At which biaxial strain in the (001) plane does the in-plane stress of GdRu2Ge2 (I4/mmm) reach -1.05 GPa, within 0.20 GPa? This is determined here through PBEsol calculations in VASP. The runs were restricted to -1, -0.5, +0.5 and +1 %, and no other settings can be evaluated.

At +0.5 %, the initial calculation yields 1.09 GPa. At this stage the result is too high. It is known that more stretching needs more tensile stress. The search therefore moves to -1 %, where the value is -2.01 GPa.

A straight line through the last two runs reaches the target at about -0.54 %. The nearest available setting, -0.5 %, gives -1.01 GPa. This lies within the tolerance, and the search ends here.